The question here is at which strain along [100] under uniaxial stress the minimum direct gap of Cu2Ag2SO (Cmm2) reaches 0.59 eV, within 0.01 eV. I answered it with PBE calculations in VASP. The set of possible settings is -3, -2, -1 and 0 %, and no others can be run.

The first run, at 0 %, gives 0.62 eV. A value above the target at the end of the range leaves only one direction open. The run with −1 % comes next and gives 0.59 eV. This result is within the tolerance of the target. The search ends here.